At what thickness of a film with (100) faces does the band gap of BSbO4 (I-4) reach 3.91 eV, within 0.05 eV? We answer this with calculations using r2SCAN in VASP. Only the following settings are available for runs: 4.8, 7.2, 9.6 and 12 Å.

A first calculation at 9.6 Å yields 3.16 eV. The value is below the target. With only one run we do not yet know the direction, so we try 4.8 Å and obtain 3.93 eV. The value falls within the tolerance, so no further runs are needed. In all, the search took two runs.